**PtSn (NiAs type): determination of the share of Pt replaced by Ag that yields a specified distance to the site's neighbours**

This section determines the share of Pt replaced by Ag required for PtSn (NiAs type) to reach a distance to the site's neighbours of 2.8282 Å within 0.0050 Å. All runs were performed in UPET 0.3.1 at the PET-OMAD-S level. Calculations are available only at 0, 6.25, 12.5 and 25 %.

An initial calculation at 0 % resulted in 2.7350 Å. The first run was made at the extreme end of the available settings, and its result was too low. Only settings on one side therefore remain, and 6.25 % was taken next. It gave 2.7840 Å. A linear estimate from the last two results places the target near 11.9 %. The closest available setting is 12.5 %, which gave 2.7858 Å. Since the target was approached but not reached, the setting was taken further to 25 %, where 2.8285 Å was obtained. The required value of 2.8282 Å is reproduced within the tolerance. No further settings were tried.